**Identification of a crystal with a specified substitution energy among cadmium-doped crystals**

The aim is to identify which of 8 cadmium-doped crystals has a substitution energy of 1.891 eV, within 0.060 eV. The substitution energy is calculated for one candidate at a time with PET-OMat-S in UPET.

The table below lists the change in volume per atom of the candidates, as determined in earlier calculations.

\begin{tabular}{lrrr}
\hline
candidate & crystal structure & defect & change in volume (\%) \\
\hline
GaIn4Sb5 & R3m & Cd-doped, cell of 30 atoms & -0.4 \\
Al2Ru & Fddd & Cd-doped, cell of 24 atoms & 1.8 \\
Al2Ga3N5 & Cm & Cd-doped, cell of 30 atoms & 3.4 \\
Ga2InN3 & P3m1 & Cd-doped, cell of 36 atoms & 0.2 \\
Mg3Sc2Ru & P4/mmm & Cd-doped, cell of 54 atoms & -0.3 \\
GaAs & zinc blende & Cd-doped, cell of 32 atoms & 1.2 \\
CaAl2 & cubic Laves & Cd-doped, cell of 48 atoms & 0.6 \\
Al4Cu3 & C2/m & Cd-doped, cell of 35 atoms & 1.2 \\
\hline
\end{tabular}

In earlier results for cadmium-doped crystals, the change in volume per atom and the substitution energy mostly rise together: a larger change in volume per atom goes with a higher substitution energy. This trend is used in selecting the next candidate. A first calculation for Cd-doped Mg3Sc2Ru gave a substitution energy of -0.299 eV. As the last result is too low, Cd-doped GaAs, with a larger change in volume per atom (1.2 %), was calculated next and gave 0.779 eV. To bring the value up, the next pick had a larger change in volume per atom. It was Cd-doped Al2Ru, whose change in volume per atom was 1.8 %, and the result was 1.862 eV. A suitable crystal has been found in Cd-doped Al2Ru, with 1.862 eV, after three runs in total.